We determine at what pressure the lattice parameter a of KTi2BiO6 (P4/mmm) comes to 3.8754 Å within a tolerance of 0.0030 Å. The calculations are carried out with PBEsol in GPAW. Within the present set of calculations, the setting can take only the values 0, 2.5, 5 and 10 GPa, and values in between are not accessible.

We begin at 0 GPa, where the calculation yields 3.8949 Å. As the current result is too high and pressure usually shortens the lattice parameters, the search continues on the side this indicates, with 2.5 GPa. That run gives 3.8768 Å. That is close enough to the target, so the search stops at this point, having taken two runs.